This record follows a search through 10 films with (010) faces that contain silicon for a work function of 3.83 eV, within 0.04 eV. Each candidate is calculated in turn with LDA, using CP2K.

The table below lists the mean nearest-neighbour distance of each candidate, taken from earlier calculations.

| candidate | crystal structure | film | mean nearest-neighbour distance (Å) |
|---|---|---|---|
| CoNi3Si2(010) | P2_1/m | 5.5 Å | 2.256 |
| CaLaZr2Si4(010) | – | 8 Å, La at the surface | 2.624 |
| Ti5Cu2Si3(010) | – | 9 Å, Cu at the surface | 2.428 |
| TiSi(010) | Cmmm | 6.2 Å | 2.597 |
| TiSi2(010) | Fddd | 8.3 Å | 2.476 |
| Ni2SiGe(010) | P2_1/m | 10.1 Å | 2.245 |
| ZrTiSi2(010) | P2_1/m | 7.4 Å | 2.472 |
| ZrNiSi2(010) | Pmn2_1 | 11.3 Å | 2.395 |
| CaZrSi2(010) | – | 8 Å, Ca at the surface | 2.613 |
| Si2Ge2SnC(010) | Imm2 | 3.8 Å | 2.250 |

Earlier results for films with (010) faces that contain silicon show that those with a larger mean nearest-neighbour distance mostly have a smaller work function. This guides the choice of the next candidate.

We start with Si2Ge2SnC(010). Its work function is 4.65 eV.

The value is too high, which points to a larger mean nearest-neighbour distance. The next choice, TiSi2(010) at 2.476 Å, yields 4.74 eV.

With TiSi2(010) the value moved the wrong way, despite its mean nearest-neighbour distance. Other factors matter too, and the search goes on. Since the result exceeds the target, the next choice is CaLaZr2Si4(010), whose mean nearest-neighbour distance of 2.624 Å is larger. It yields 3.55 eV.

A straight line through the two latest results meets the target at a mean nearest-neighbour distance of about 2.589 Å, so the next candidate is TiSi(010), at 2.597 Å. It yields 3.84 eV.

This crystal meets the target of 3.83 eV, and the search stops after four runs.